The aim is to find which of 12 crystals of space group P6_3mc has an entropy at 298 K of 9 J/(K·mol of atoms), within 1 J/(K·mol of atoms). The entropy at 298 K is calculated with PBEsol in VASP 6.6.1, one candidate at a time.

Earlier calculations provide the mean nearest-neighbour distances below for the candidates.

| candidate | mean nearest-neighbour distance (Å) |
|---|---|
| WSiC2 | 1.928 |
| CdS | 2.525 |
| KSnBi | 3.186 |
| MgS | 2.444 |
| NaSnP | 2.711 |
| ZnS | 2.320 |
| NaSnAs | 2.807 |
| HgS | 2.549 |
| KSnP | 2.810 |
| SiC | 1.886 |
| NaSnN | 2.295 |
| KSnAs | 2.903 |

The choice is guided by earlier results for crystals of space group P6_3mc: where the mean nearest-neighbour distance is larger, the entropy at 298 K is mostly higher as well. The entropy at 298 K of KSnP, the first candidate, comes out as 38 J/(K·mol of atoms). The value is above the target. A candidate with a smaller mean nearest-neighbour distance, SiC at 1.886 Å, gives 9 J/(K·mol of atoms). With the target of 9 J/(K·mol of atoms) met within tolerance, this crystal ends the search. In total, two runs were made.